At which pressure does the mean nearest-neighbour distance of Al2SbP (P-4m2) reach 2.4337 Å, within 0.0020 Å? Calculations with PET-OMAD-S+D3(BJ) in UPET are used to find it. Calculations are limited to 0, 1, 2 and 4 GPa.

A first calculation at 0 GPa yields 2.4445 Å. Because pressure usually brings the atoms closer together, a value that is too high calls for a move toward 2 GPa. That run gives 2.4216 Å. The last two results, joined by a straight line, reach the target at about 0.9 GPa. At 1 GPa, the nearest available setting, the result is 2.4326 Å. That meets the target of 2.4337 Å. Search complete.